Which of 15 crystals that contain aluminium has an effective hole mass of 0.79 mₑ within 0.09 mₑ? The effective hole mass is calculated with r2SCAN in the unnamed plane-wave code, one candidate at a time. From earlier calculations, the candidates have the following band gaps.

| candidate | structure | band gap (eV) |
|---|---|---|
| Al3InSb3As | R3m | 0.86 |
| AlGaIn2Sb4 | P-4m2 | 0.45 |
| AlGa2In2P5 | Cm | 1.84 |
| AlCd2AgTe4 | Amm2 | 0.65 |
| LuAl3O6 | R3 | 5.90 |
| Al3Ga5As4P4 | Cm | 1.68 |
| CaZrAl2O6 | P4/mmm | 2.16 |
| Al5Ga3As4P4 | Cm | 0.71 |
| Al3GaSb2AsP | Pm | 1.08 |
| ScAl3Ga2N6 | Cm | 3.55 |
| Al2In3P5 | I-4m2 | 1.66 |
| AlGa2In2N5 | I-4m2 | 1.23 |
| NaLiAl2O4 | C222_1 | 4.86 |
| LaAlSnPbO6 | F-43m | 3.88 |
| Sc3Al3Ga5BN12 | P31m | 2.73 |

Among crystals that contain aluminium, a larger band gap has mostly gone with a larger effective hole mass in earlier results. The choice is guided by this. The first candidate, AlCd2AgTe4, gives 0.28 mₑ. A larger band gap should raise the result, so Al2In3P5 (1.66 eV) is calculated next, giving 0.27 mₑ. Against the rule of thumb, Al2In3P5 moved the result away from the target. The band gap is evidently not the only factor, and the search goes on. Since the result is too low, we turn to a larger band gap and take Sc3Al3Ga5BN12 (2.73 eV). It gives 0.75 mₑ. The search therefore ends here, with this crystal as the one sought.